The goal is an in-plane stress of 4.4 GPa for HfO2 (P2_1/c), within 0.9 GPa. We change the biaxial strain in the (001) plane and calculate the in-plane stress with MACE-MPA-0, using MACE 0.3.16. Pick the setting from this list: -2.4, -1.2, +1.2 and +2.4 %. Other values cannot be run.

First we calculate at +2.4 %. This gives 8.8 GPa. The value so far is too high. Since more stretching needs more tensile stress, we move to −1.2 %. It gives −4.7 GPa.

A straight line through the last two points crosses the target near +1.2 %. The closest setting we can run is +1.2 %. It gives 4.6 GPa. The result is within the tolerance. The search is done.